This section searches 11 crystals that contain aluminium for one with a shear modulus of 250 GPa. A deviation of 4 GPa is allowed. Each candidate is calculated separately with PBEsol in Quantum ESPRESSO.

For each candidate, the volume per atom is already known from earlier work. The table shows these values.

```
candidate	structure	volume per atom (Å³)
GaAlAs2	P-4m2	22.8
AlAs	wurtzite	22.9
AlInAsP	P3m1	24.1
ScAlN2	P-4m2	12.3
Al2SbAs	R3m	25.9
TiAl3Ru4	Im-3m	13.4
Al3NiRhRu	P4mm	12.7
Al4PN3	Pm	12.5
GaAlSb2	P3m1	28.7
AlB3N4	P-4m2	6.9
AlGaB2N4	R3m	8.4
```

Among crystals that contain aluminium, a larger volume per atom mostly goes with a lower shear modulus. This is known from earlier results. It helps us choose the next candidate.

I started with ScAlN2. The calculation gives 59 GPa. The value lies below the target. A crystal with a smaller volume per atom is therefore next. This is AlB3N4, at 6.9 Å³. The result is 250 GPa. The target of 250 GPa is met within the tolerance. The search over crystals took two runs.